The thickness of a film with (11-20) faces is sought at which Ga3AlAs4 (P3m1) has an ionisation energy of 5.361 eV (tolerance 0.020 eV). Runs are done with PBE in GPAW 26.7.0. The search is confined to 4.1, 6.1, 8.1 and 10.1 Å, since runs are possible at these settings only.

At 4.1 Å, the first calculation yields 5.570 eV. Setting 8.1 Å was chosen next. The first run, at the end of the available range, had given a value above the target, which leaves only settings on one side. The run with 8.1 Å gives 5.274 eV.

Runs at 4.1 Å and 8.1 Å lie on either side of the target. At 6.1 Å, in between, the value is 5.347 eV. This agrees with the target within tolerance, which ends the search.